It is to be determined at which biaxial strain in its plane a film height of 4.088 Å ± 0.020 Å is obtained for Ge2CO2 (single layer). PBEsol calculations are run in Quantum ESPRESSO for this. Runs may be carried out at -3, -1.5, 0, +1.5 and +3 %, and at no other settings.

First, 0 % is tried. This gives 4.170 Å.

Too high a value is found, but one run does not show the direction. A second run at +1.5 % gives 4.093 Å. This result is accepted, as it falls within the tolerance of the target. The search required two runs.